Our question is this: which share of Br replaced by I brings the volume per atom of Cs2AgBiBr6 (Fm-3m) to 44.8 Å³, to within 0.4 Å³? To find out, we run calculations with r2SCAN in VASP. One practical point before we go on: calculations can be done only at 0, 33.3, 66.7, 83.3 and 100 %.

At 66.7 %, the first calculation gives 41.9 Å³.
Too low. To see which way the value moves, we need a second run, this time at 83.3 %. It gives 43.4 Å³.
Following a straight line through the last two runs, the target should be at about 99 %. So we try 100 %, the nearest available setting, and get 44.8 Å³.
That is close enough to the target of 44.8 Å³, so the search stops here after three runs.